Locating a desired effective hole mass among crystals of space group R3m

To find a crystal with an effective hole mass of 0.210 mₑ (tolerance 0.020 mₑ) among 9 crystals of space group R3m, we calculated candidates individually with LDA in CP2K. For the geometries, we relied on an earlier relaxation with r2SCAN.

For each candidate, the table below lists the minimum direct gap from earlier calculations.

| candidate | minimum direct gap (eV) |
|---|---|
| ScB4N5 | 2.0 |
| Al4As3P | 2.0 |
| Al7Sb3As4 | 0.5 |
| Zn3AlInO6 | 0.6 |
| Mg2Cd3Te5 | 0.9 |
| Zn5Te2Se3 | 0.4 |
| CdPb4Te4S | 0.6 |
| Al5B2N7 | 3.8 |
| Al5As4P | 1.9 |

Guided by earlier results for crystals of space group R3m, candidates were chosen on the basis that a larger minimum direct gap mostly goes with a larger effective hole mass among them.

For Al4As3P, the first candidate, the calculated effective hole mass is 0.269 mₑ.

Next, Al5As4P was chosen for its smaller minimum direct gap of 1.9 eV, since the previous value was too high. It yields 0.256 mₑ.

Being too high, the value calls for a smaller minimum direct gap. For Mg2Cd3Te5, with 0.9 eV, the result is 0.220 mₑ.

The search among crystals stopped here, with the sought crystal identified after three runs.